### Screening crystals that contain sulfur for a specified minimum direct gap

With vdW-DF-C09 in SIESTA, 8 crystals that contain sulfur are calculated one at a time until a minimum direct gap within 0.05 eV of 2.67 eV is found.

For each candidate the mean atomic mass is known in advance. The table gives these values.

| candidate | structure | mean atomic mass (u) |
|---|---|---|
| Li2ZnSnS4 | I-42m | 40.8 |
| ZrHf2S6 | C2/m | 71.2 |
| InPS4 | I222 | 45.7 |
| Ge2Bi2Te4S | R3m | 122.9 |
| Mg2SeS | P3m1 | 39.9 |
| CaGe4S5 | I4/mmm | 49.1 |
| MgZnSeS | P3m1 | 50.2 |
| W2TeSe2S | P3m1 | 114.2 |

Earlier work on crystals that contain sulfur shows that a higher mean atomic mass is mostly found together with a smaller minimum direct gap, and this is used to direct the search.

1. The calculation of MgZnSeS, as first candidate, yields 2.07 eV.
2. Below target. Next: Mg2SeS, lower mean atomic mass (39.9 u). Result: 2.64 eV.

This is the crystal that was sought, and the search ends.